### Finding the thickness of a film with (110) faces that gives SiS2 (I-42d) a target minimum direct gap

At which thickness of a film with (110) faces does the minimum direct gap of SiS2 (I-42d) come to 2.394 eV, within 0.007 eV? This was determined from PBEsol calculations in GPAW. Calculations can be carried out at 7.8, 9.7, 11.7 and 13.6 Å only.

The initial run was done at 11.7 Å and yields 2.415 eV. This is too high, and from one run the direction to go is not known, so a second run is made at 9.7 Å. It gives 2.397 eV. With this, the tolerance is satisfied and the search was stopped.